Selecting from crystals of space group P-6m2 by target maximum zone-centre phonon frequency without LO shift

The aim is to find, among 10 crystals of space group P-6m2, one with a maximum zone-centre phonon frequency without LO shift of 345 cm⁻¹, to within 20 cm⁻¹. The maximum zone-centre phonon frequency without LO shift is calculated with SevenNet-0 in SevenNet, one candidate at a time. Earlier calculations give the following volume per atom for each candidate.

```
candidate   volume per atom (Å³)
BaSrZr2Te6                 33.77
Co4GeP                     11.07
TaWCN                      11.00
Ru4SiGe                    13.85
Na2GaBC2                   12.81
TiV2CN2                     9.47
In2CuSnO6                  12.96
Ba2AuPtAs2                 27.45
InCuPCl                    23.84
Ta3W2N5                    10.67
```

Earlier results for crystals of space group P-6m2 show that those with a larger volume per atom mostly have a lower maximum zone-centre phonon frequency without LO shift, which guides the choice.

1. The first candidate is Na2GaBC2, with a maximum zone-centre phonon frequency without LO shift of 798 cm⁻¹.
2. Above target. Next is Ba2AuPtAs2, whose volume per atom is larger, at 27.45 Å³. It returns 140 cm⁻¹.
3. A linear estimate from the last two results places the target near a volume per atom of 22.89 Å³. The closest remaining candidate is InCuPCl, at 23.84 Å³, which gives 247 cm⁻¹.
4. Below target. Next is Ru4SiGe, whose volume per atom is smaller, at 13.85 Å³. It returns 302 cm⁻¹.
5. Too low, so the search moves to a smaller volume per atom and takes In2CuSnO6, with 12.96 Å³. The result is 636 cm⁻¹.

Search closed without a match. On the results so far and the rule guiding the search, the wanted crystal should have a volume per atom between 12.96 Å³ and 13.85 Å³, but none of the untried candidates falls within that range. The nearest result was that of Ru4SiGe, at 302 cm⁻¹.